Picking one of the films with (110) faces by its ionisation energy

Out of 15 films with (110) faces, which has an ionisation energy of 6.3 eV, within 0.1 eV? I computed candidates one after another with r2SCAN in VASP. The structures were relaxed with PBEsol beforehand.

The band gap of every candidate is already known from previous calculations:

<table>
<tr><th>candidate</th><th>crystal structure</th><th>film</th><th>band gap (eV)</th></tr>
<tr><td>CaTe(110)</td><td>rock salt</td><td>20.0 Å</td><td>1.639</td></tr>
<tr><td>ZrSiSO3(110)</td><td>–</td><td>9 Å, S at the surface</td><td>2.466</td></tr>
<tr><td>SiC(110)</td><td>zinc blende</td><td>10.8 Å, H-capped</td><td>2.181</td></tr>
<tr><td>SiO2(110)</td><td>–</td><td>11 Å, O at the surface</td><td>4.312</td></tr>
<tr><td>Al3P2N(110)</td><td>–</td><td>12 Å, N at the surface</td><td>1.006</td></tr>
<tr><td>ZnSnSb2(110)</td><td>I-42d</td><td>8.9 Å</td><td>0.179</td></tr>
<tr><td>Si(110)</td><td>Ia-3</td><td>4.7 Å, H-capped</td><td>2.320</td></tr>
<tr><td>Sn4Pb2Te3Se3(110)</td><td>P2/m</td><td>7.6 Å</td><td>0.683</td></tr>
<tr><td>GeS2(110)</td><td>I-42d</td><td>9.8 Å</td><td>2.315</td></tr>
<tr><td>ZnS(110)</td><td>zinc blende</td><td>9.5 Å</td><td>3.002</td></tr>
<tr><td>AlN(110)</td><td>zinc blende</td><td>7.7 Å</td><td>2.807</td></tr>
<tr><td>YScN2(110)</td><td>P4/mmm</td><td>4.7 Å</td><td>0.755</td></tr>
<tr><td>AlSb(110)</td><td>–</td><td>9 Å, Sb at the surface</td><td>0.900</td></tr>
<tr><td>BN(110)</td><td>–</td><td>8 Å, B at the surface</td><td>3.062</td></tr>
<tr><td>ScInN2(110)</td><td>–</td><td>9 Å, Sc at the surface</td><td>0.427</td></tr>
</table>

Earlier results for films with (110) faces show that a larger band gap mostly goes with a higher ionisation energy, which guides the choice here. First candidate AlN(110), result 5.7 eV. Too low. A larger band gap should help, so the next candidate is BN(110), with a band gap of 3.062 eV. It gives 6.8 eV. A straight line through the last two results puts the target at a band gap of about 2.946 eV. Closest among those left is ZnS(110) (3.002 eV), which gives 6.3 eV. It matches 6.3 eV, which ends the search after three runs.